Here we search for the thickness of a film with (001) faces that brings the mean nearest-neighbour distance of NiCu2 (I4/mmm) to 2.4957 Å, to within 0.0010 Å. Each trial is a calculation with SevenNet-l3i5 in SevenNet 0.13.0. Only 5.3, 10.6, 15.8 and 21.1 Å are available as settings for the runs, and any answer must be chosen from among them.

At 5.3 Å, the starting point of the search, the result is 2.4844 Å.

Since the first run sat at the edge of the available settings and its value was too low, all remaining candidates lie on one side. Of these, 10.6 Å comes next, and it gives 2.4950 Å. This is close enough to 2.4957 Å to count as a match, so no further runs are needed. In total we made two runs.